Finding a target effective electron mass among crystals that contain zinc

Using HSE06 in VASP 6.6.1, we calculate the effective electron mass of 13 crystals that contain zinc one by one until one reaches 0.21 mₑ, within 0.01 mₑ. The table below lists the band gap of each candidate, taken from earlier calculations.

```
candidate	structure	band gap (eV)
ZnBeGaCuS4	I-4	3.30
ZnCd3Te3S	Amm2	0.87
HfZnO3	R-3	5.73
Zn2GaAgSe4	I-42m	1.80
Mg2ZnCdTe4	Cm	2.29
HfZnN2	R-3m	2.63
ZnIn2S4	P-42m	2.58
ZnSnAsP	I2_12_12_1	1.18
ZnSiSbAs	I2_12_12_1	1.07
ZnBeS2	I-42d	4.15
ZnGeSb2	I-42d	0.49
ZnIn2Se3S	Cm	1.92
ZnSiAs2	I-42d	1.82
```

Earlier data on crystals that contain zinc show a tendency that helps here. Those with a larger band gap mostly also have a larger effective electron mass, and the next candidate is chosen accordingly.

1. The search starts with Zn2GaAgSe4, which gives 0.12 mₑ.
2. Because this is too low, we try HfZnN2, which has a larger band gap (2.63 eV), and obtain 0.51 mₑ.
3. Joining the last two results by a straight line, the target falls at a band gap of roughly 1.99 eV. Among those left, ZnIn2Se3S with 1.92 eV is nearest, and its result is 0.16 mₑ.
4. The result falls short, and the next choice is Mg2ZnCdTe4, whose band gap of 2.29 eV is larger. It yields 0.16 mₑ.
5. The value is too low. A larger band gap should help, so ZnIn2S4 (2.58 eV) is next. Its result is 0.21 mₑ.

With this result the search is complete, and this is the crystal that was looked for.